Problem: find the biaxial strain in the (001) plane for which the in-plane stress of BaSe (rock salt) is -1.2 GPa, within 0.1 GPa. Method: calculations with PBEsol, carried out in GPAW. The available settings are -1, -0.5, +0.5 and +1 %, and no other values can be run.

A first run is made at +0.5 %, and it gives 0.5 GPa. The value so far is too high. Since more stretching needs more tensile stress, the next setting to try is -1 %, which gives -1.1 GPa. This meets the target of -1.2 GPa within the tolerance, and the search ends.